On the share of Cd replaced by Zn at which LiCdAs (half-Heusler) attains a set Debye temperature

For LiCdAs (half-Heusler), the share of Cd replaced by Zn is varied until the Debye temperature equals 305.5 K within 5.0 K. All runs use PET-OMAD-S in UPET. No settings other than 0, 25, 50, 75 and 100 % are available for runs.

The first run is made at 0 %. Result: 278.4 K.

The result from the first run, made at one end of the settings, is too low. The search is thus confined to one side, and 50 % follows. The value obtained is 326.4 K.

A straight line through the two latest results meets the target at about 28 %. The setting 25 % is taken as nearest and gives 308.2 K.

This result lies within the tolerance, so no further runs are needed. Total: three runs.

The runs are collected in the following table, in the order in which they were carried out.

```
share replaced (%)  elastic Debye temperature (K)
0                                           278.4
50                                          326.4
25                                          308.2
```